The aim is to find the pressure at which ReMoTe4 (P-6m2) attains a change in volume per atom of -8.81 % (tolerance 0.40 %). Calculations with rev-vdW-DF2 in VASP are used to answer this. Calculations are available only at the following settings: 2, 4, 6 and 8 GPa.

At 2 GPa, the initial calculation yields -5.04 %.

An extreme setting was used for the first run, and the resulting value exceeded the target. The remaining settings all lie on one side of it. Of these, 6 GPa came next and gave -11.60 %.

A straight line through the last two runs reaches the target at about 4.3 GPa. The nearest available setting, 4 GPa, gives -8.72 %.

The value is sufficiently close to the target of -8.81 %, and the search is complete after three runs.